The aim is to find the strain along [0001] under uniaxial stress at which the density of Ta2C (CdI2 type) reaches 14.735 g/cm³, within 0.010 g/cm³. Calculations with r2SCAN in the unnamed plane-wave code are used to answer this. Only the settings 0, +1, +2 and +3 % were available for the runs.

The first run, at +2 %, gives 14.819 g/cm³. At this point the result is too high. It is known that stretching a crystal usually lowers its density. This points the search toward +3 %, where the value is 14.732 g/cm³. This is within the tolerance of the target, so the search ends here.